**Screening crystals of space group P3m1 for a target minimum direct gap**

One candidate at a time, the minimum direct gap of 14 crystals of space group P3m1 is calculated with r2SCAN in the unnamed code until one comes to 3.79 eV within 0.10 eV. All structures were relaxed with PBEsol before these calculations. The table gives the known mean atomic mass for every candidate.

```
candidate  mean atomic mass (u)
Si2SnCO8                   26.2
AlGaInN3                   42.3
YScInN3                    48.5
MgZnO2                     30.4
MgZn2CdS4                  49.5
Ga2InBN4                   40.1
NaSbTe2                   100.0
ZnCdO2                     52.4
ZnGeO2                     42.5
ScGa2InN4                  44.4
Zn3CdO4                    46.6
ZnCdSe2                    83.9
TiSiSn2O8                  36.8
In6AsP5                    76.6
```

The choice is guided by earlier results for crystals of space group P3m1: where the mean atomic mass is higher, the minimum direct gap is mostly smaller. A first calculation, for ZnCdSe2, gives 1.25 eV. Below target. Next is TiSiSn2O8, whose mean atomic mass is lower, at 36.8 u. It returns 3.73 eV. This crystal is the one sought, and the search ends.